Using rev-vdW-DF2 in VASP, we calculate the mean nearest-neighbour distance of 12 crystals that contain phosphorus one after the other until one reaches 1.71 Å within 0.04 Å.

Before any calculation, we have the mean atomic mass of every candidate, as follows.

| candidate | mean atomic mass (u) |
|---|---|
| Ni2As3P2F3 (Cm) | 46 |
| LiVP2Se6 (C2) | 59 |
| Sn4P3 (R-3m) | 81 |
| B6PN5 (P-6m2) | 14 |
| AlGa2B3P6 (P3m1) | 32 |
| MoP (NiAs type) | 63 |
| Cd2PCl (P4mm) | 73 |
| AlP (P-6m2) | 29 |
| Al4P3 (R-3m) | 29 |
| ScB7P8 (Pmm2) | 23 |
| CoPS3 (P4mm) | 37 |
| Al4In2PN5 (P3m1) | 37 |

For crystals that contain phosphorus, previous results indicate that mean atomic mass and mean nearest-neighbour distance mostly rise together, so that a higher mean atomic mass points to a larger mean nearest-neighbour distance. This serves as a guide in the search.

1. The search starts with Sn4P3. Its mean nearest-neighbour distance is 2.73 Å.
2. The value lies above the target. We therefore choose B6PN5, with a lower mean atomic mass of 14 u, and obtain 1.54 Å.
3. From a linear estimate through the last two points, the target requires a mean atomic mass near 24 u. The nearest remaining candidate is ScB7P8, at 23 u, which gives 1.92 Å.

After three runs, the search ends without a match. The results so far, together with the rule that guides the search, place the wanted crystal at a mean atomic mass between 14 u and 23 u, but none of the untried candidates falls in that range. The closest result belongs to B6PN5, at 1.54 Å.